### Which of the crystals that contain gallium meets a target effective electron mass

One at a time, 12 crystals that contain gallium are calculated with PBEsol in Quantum ESPRESSO until one reaches an effective electron mass of 0.51 mₑ, within 0.02 mₑ. Earlier calculations give the band gap of each candidate:

```
candidate	structure	band gap (eV)
AlGa2Sb2As	C222_1	0.4
Al2GaInN4	R3m	1.0
AlGa5N6	P31m	2.3
Y2GaAsN4	Pm	0.6
SrGa2O4	Cc	2.9
LaGaO3	R-3c	3.7
YSc4GaN6	Cm	0.3
Ga8GeSnO16	P-1	2.2
GaPO4	Pnma	3.8
Al5GaN6	Amm2	2.8
Ga2CuPS2	I-4m2	0.4
Ga3AlN4	P-43m	2.3
```

Earlier results for crystals that contain gallium show that a larger band gap mostly goes with a larger effective electron mass. This guides the choice.

The first run, on AlGa2Sb2As, yields 0.03 mₑ. A larger band gap should raise the result, so Al2GaInN4 (1.0 eV) follows and gives 0.18 mₑ. Below the target. Next is AlGa5N6, whose band gap is larger at 2.3 eV, giving 0.20 mₑ. This is too low, so the next candidate has a larger band gap: Al5GaN6, at 2.8 eV. It gives 0.30 mₑ. Too low, so the search moves to a larger band gap and takes SrGa2O4 (2.9 eV), which yields 0.35 mₑ. Since the result lies below the target, LaGaO3 comes next, with a larger band gap of 3.7 eV. Its value is 0.50 mₑ. This is the crystal the search was looking for.